This search looks for the biaxial strain in the (001) plane at which the minimum direct gap of Na3IO (Pm-3m) comes to 1.984 eV, within 0.010 eV. Each run uses PBE in VASP. Only the values -2.4, -1.2, 0, +1.2 and +2.4 % can be sampled in the calculations.

The starting point is +2.4 %. It gives 1.844 eV.

Run one used the outermost setting, and the value came out too low. The remaining settings are all on one side. The search moved to +1.2 %. This run gave 1.913 eV.

A straight line through the last two runs reaches the target at about 0.0 %. The nearest available setting is 0 %, which gives 1.981 eV.

This result lies close enough to the target of 1.984 eV. The search stops after three runs.